HfC (R3m): setting the density by changing the biaxial strain in the (11-20) plane

For HfC (R3m), the biaxial strain in the (11-20) plane is changed until the density is 10.038 g/cm³, within 0.020 g/cm³. All runs are done with PBEsol in the unnamed code. Only the values -2.4, -1.2, 0, +1.2 and +2.4 % can be sampled in the calculations.

At +1.2 %, the first run gives 10.157 g/cm³.

The value so far is too high. We know that stretching a crystal usually lowers its density. The next run therefore used +2.4 %. It gave 10.044 g/cm³. The value is within the tolerance. No further runs are needed. The search took two runs.